# Films that contain zirconium screened by minimum direct gap

The aim was to find which of 12 films that contain zirconium had a minimum direct gap of 4.21 eV, within 0.10 eV. The minimum direct gap was calculated for one candidate at a time with r2SCAN in the unnamed code.

Before the search, the mean nearest-neighbour distance of each candidate was already known from earlier calculations:

| candidate | crystal structure | film | mean nearest-neighbour distance (Å) |
|---|---|---|---|
| Sr2ZrTiO6(100) | I4/m | 11.4 Å | 2.05 |
| Zr5Ti5S2O18(100) | – | 10 Å, S at the surface | 1.96 |
| ZrCoBi(110) | half-Heusler | 8.8 Å | 2.53 |
| ZrGeO4(100) | C2/m | 11.2 Å | 1.85 |
| ZrGeTe4(110) | Cmc2_1 | 11.6 Å | 2.72 |
| ZrSO(101) | P4/nmm | 9.3 Å | 2.27 |
| Li2MgZrO4(100) | I-4m2 | 8.4 Å | 2.04 |
| Zr2Ge4SeO11(10-11) | – | 12 Å, Se at the surface | 1.90 |
| Zr2SeO3(010) | – | 10 Å, Se at the surface | 2.21 |
| Sr2ZrSnO6(100) | P4/mbm | 5.8 Å | 2.08 |
| ZrGe2O6(11-20) | P-31m | 9.8 Å | 1.87 |
| ZrHfO4(100) | P2_1 | 15.3 Å | 2.05 |

Among films that contain zirconium, a larger mean nearest-neighbour distance mostly went with a smaller minimum direct gap in earlier results, and the search made use of this. Zr2SeO3(010) was taken as the first candidate. Its minimum direct gap was 2.31 eV. The value fell short of the target, so the search moved to a smaller mean nearest-neighbour distance, taking ZrGeO4(100) (1.85 Å). It gave 4.44 eV. The straight line through the two latest results met the target at a mean nearest-neighbour distance of about 1.89 Å, and Zr2Ge4SeO11(10-11), at 1.90 Å, was the nearest candidate left. It gave 2.73 eV. To raise the value, a smaller mean nearest-neighbour distance was needed. ZrGe2O6(11-20), with a mean nearest-neighbour distance of 1.87 Å, came next and gave 4.23 eV. This crystal satisfied the target within the tolerance, and no further candidates were checked.